Using MACE-MPA-0+D3(BJ) in MACE, we seek the strain along [0001] under uniaxial stress for which the mean nearest-neighbour distance of Cu6Hg3As4S12 (R3) comes to 2.3155 Å, allowing a tolerance of 0.0006 Å. Only the settings -1.5, 0, +1.5 and +3 % were available for the calculations, and any answer must be drawn from them.

At 0 %, the initial run gives 2.3068 Å. The value so far was too low. Because stretching a crystal usually moves its atoms apart, the next run used +1.5 %, which gave 2.3112 Å. The straight line through the two latest points crosses the target at about +3.0 %, and the nearest available setting, +3 %, yields 2.3157 Å. The result falls within the tolerance, which ends the search after three runs.